Among 13 crystals that contain germanium, we search for one whose band gap is 3.17 eV within 0.20 eV. The candidates are calculated one by one with r2SCAN, using the unnamed code. The candidates and their mean nearest-neighbour distance, as known from earlier calculations, are these:

| candidate | mean nearest-neighbour distance (Å) |
|---|---|
| ZrHf2GeO8 (R3m) | 2.110 |
| Sc2Zn4FeGe2 (I4/mmm) | 2.599 |
| HfSiGe4Sn2O16 (P1) | 1.756 |
| GeSn4Te4Se (R3m) | 2.964 |
| Ga2Co3GeSn (C2/c) | 2.425 |
| Sc4Co7Ge6 (Im-3m) | 2.493 |
| SiGeO4 (C222_1) | 1.640 |
| Si2Ge3C (Imm2) | 2.089 |
| Ni3RuSiGe3 (Pm) | 2.351 |
| Si3GeO8 (P4/mmm) | 1.978 |
| Si2GeCO8 (C2) | 1.531 |
| VRuGe (P-6m2) | 2.529 |
| HgGeSnO (R3m) | 2.256 |

In crystals that contain germanium, as earlier results show, the band gap mostly decreases as the mean nearest-neighbour distance becomes larger. This served as our guide in the search. First we calculate HgGeSnO and obtain 0.00 eV. The last result falls short, so we go to SiGeO4, where the mean nearest-neighbour distance is smaller (1.640 Å). The calculation gives 5.20 eV. A linear estimate from the last two results gives a mean nearest-neighbour distance of about 1.880 Å. The closest remaining candidate is Si3GeO8, at 1.978 Å. It gives 1.90 eV. The next candidate is chosen with a straight line through the last two results, which meets the target at a mean nearest-neighbour distance of about 1.848 Å. This is closest to HfSiGe4Sn2O16 (1.756 Å), which gives 3.74 eV. After four runs, the search ends without a match. The results so far and the rule that guided the search both point to a wanted crystal with a mean nearest-neighbour distance between 1.756 Å and 1.978 Å, but none of the candidates not yet tried falls in that range. The closest result was that of HfSiGe4Sn2O16, at 3.74 eV.